**Finding the biaxial strain in the (0001) plane that gives a target strain normal to the plane for Ru4SiGe3 (R3)**

For Ru4SiGe3 (R3), I searched for the biaxial strain in the (0001) plane that gives a strain normal to the plane of 1.31 % within 0.10 %, using PBE in VASP 6.6.1. There are no runs outside -2, -1, +1 and +2 %, so intermediate settings cannot be checked.

Starting at -1 % gives 0.61 %.

The value so far is too low. Since a crystal that is stretched in a plane usually gets thinner across it, the next setting to try is -2 %, which gives 1.29 %. This meets the target within the tolerance. Total: two runs.